A formation energy of -2.6881 eV/atom, to within 0.1000 eV/atom, is sought among 14 crystals that contain strontium. One candidate at a time is calculated with PBE in CP2K.

In the following table, the volume per atom known from earlier calculations is shown for each candidate.

```
candidate	volume per atom (Å³)
Sr2TiMnO6 (P4/mmm)	11.84
BaSrTi2O6 (R3m)	13.05
BaSrTi2O6 (P4/mmm)	12.75
Sr2BiAsO6 (I4/m)	14.36
Sr3HfSnO7 (I4mm)	14.96
SrNi2As2 (P4/nmm)	17.68
BaSrTa2O6 (Fm-3m)	13.60
SrTiO3 (R3m)	12.38
Sr2ZrHfO6 (Fm-3m)	14.37
Sr2NbBiO6 (P4/mmm)	15.83
Sr2SbCl (P3m1)	40.77
BaSr2Hf3O9 (P-3m1)	14.30
SrHfS3 (P3m1)	23.82
Sr3CaAs2H2 (Fmmm)	25.96
```

Earlier results for crystals that contain strontium show that a larger volume per atom mostly goes with a higher formation energy. This is used to guide the choice of candidates.

For BaSr2Hf3O9, the first candidate, a formation energy of -3.4279 eV/atom is calculated.

The value falls short of the target. Next, SrNi2As2 is chosen for its larger volume per atom (17.68 Å³), and -0.6256 eV/atom is obtained.

A straight line through the last two results puts the target at a volume per atom of about 15.19 Å³. Of the remaining candidates, Sr3HfSnO7 comes nearest (14.96 Å³) and gives -2.7514 eV/atom.

The target, -2.6881 eV/atom, is met by this crystal, which is therefore the one sought.